**Finding a target band gap among crystals that contain indium**

Which of 10 crystals that contain indium has a band gap of 0.632 eV, within 0.100 eV? The band gap was calculated with r2SCAN+rVV10 in VASP, one candidate at a time. Structures were relaxed with PBEsol first, and the properties were then calculated on those fixed structures with a different method. The candidates are listed below together with their mean atomic mass, which was already available.

```json
[
  {"candidate": "YInN2", "structure": "R-3m", "mean atomic mass (u)": 57.94},
  {"candidate": "Al2GaInN4", "structure": "Cm", "mean atomic mass (u)": 36.82},
  {"candidate": "ScInCu2O4", "structure": "P2/m", "mean atomic mass (u)": 43.86},
  {"candidate": "ZnIn2Te4", "structure": "I-4", "mean atomic mass (u)": 115.06},
  {"candidate": "ScGaInN3", "structure": "P3m1", "mean atomic mass (u)": 45.25},
  {"candidate": "InTlTe2", "structure": "I4/mcm", "mean atomic mass (u)": 143.60},
  {"candidate": "GaInAu4", "structure": "C2", "mean atomic mass (u)": 162.07},
  {"candidate": "ScInSi2O7", "structure": "C2", "mean atomic mass (u)": 29.81},
  {"candidate": "Al4GaInN6", "structure": "Cm", "mean atomic mass (u)": 31.38},
  {"candidate": "AlIn3SbAs3", "structure": "Pmm2", "mean atomic mass (u)": 89.75}
]
```

The choice is guided by earlier results for crystals that contain indium. In these, crystals with a higher mean atomic mass mostly have a smaller band gap.

First in line is GaInAu4. Its band gap is 0.000 eV.

Below the target, so the search turns to a lower mean atomic mass. For InTlTe2, with a mean atomic mass of 143.60 u, the result is 0.481 eV.

Since the value is too low, the next candidate should have a lower mean atomic mass. That is ZnIn2Te4, at 115.06 u, and it yields 1.349 eV.

The search aimed at 0.632 eV and ends here without a hit. The results so far, together with the rule used to choose candidates, put the mean atomic mass of the wanted crystal between 115.06 u and 143.60 u. No untried candidate lies in that window. Of the crystals computed, InTlTe2 came closest, with 0.481 eV.